Using Quantum ESPRESSO with PBEsol, I went through 9 crystals of three elements one at a time to find one with an isotopically pure lattice thermal conductivity at 300 K of 11 W/(m K), within 2 W/(m K). From earlier calculations, the transverse speed of sound of each candidate is already known:

```json
[
  {"candidate": "AlBAs2", "structure": "P-4m2", "transverse speed of sound (km/s)": 3.783},
  {"candidate": "Ca2ZnN2", "structure": "I4/mmm", "transverse speed of sound (km/s)": 3.610},
  {"candidate": "CdP2O6", "structure": "P-31m", "transverse speed of sound (km/s)": 4.152},
  {"candidate": "LiAlO2", "structure": "R-3m", "transverse speed of sound (km/s)": 5.622},
  {"candidate": "RbTlO2", "structure": "R-3m", "transverse speed of sound (km/s)": 1.918},
  {"candidate": "Ca2PBr", "structure": "R-3m", "transverse speed of sound (km/s)": 2.793},
  {"candidate": "AlBAs2", "structure": "R3m", "transverse speed of sound (km/s)": 3.737},
  {"candidate": "NaInO2", "structure": "R-3m", "transverse speed of sound (km/s)": 3.216},
  {"candidate": "MgCO3", "structure": "R-3c", "transverse speed of sound (km/s)": 4.688}
]
```

Among crystals of three elements, a higher transverse speed of sound has mostly gone with a higher isotopically pure lattice thermal conductivity at 300 K in earlier results, so the search uses that as a guide.

Candidate 1 is CdP2O6, with an isotopically pure lattice thermal conductivity at 300 K of 17 W/(m K). Too high. Going to a lower transverse speed of sound, I picked AlBAs2 (P-4m2) (3.783 km/s), which gives 80 W/(m K). Against the rule of thumb, AlBAs2 (P-4m2) moved away from the target. Transverse speed of sound is a guide, not the whole story. To bring the value down, I turned to a crystal with a lower transverse speed of sound. That was Ca2PBr, at 2.793 km/s, which gave 2 W/(m K). A linear estimate from the two most recent results suggests a transverse speed of sound of approximately 2.907 km/s. The nearest remaining candidate is NaInO2, with 3.216 km/s, which yields 10 W/(m K). This crystal fits the target of 11 W/(m K). The search ends here.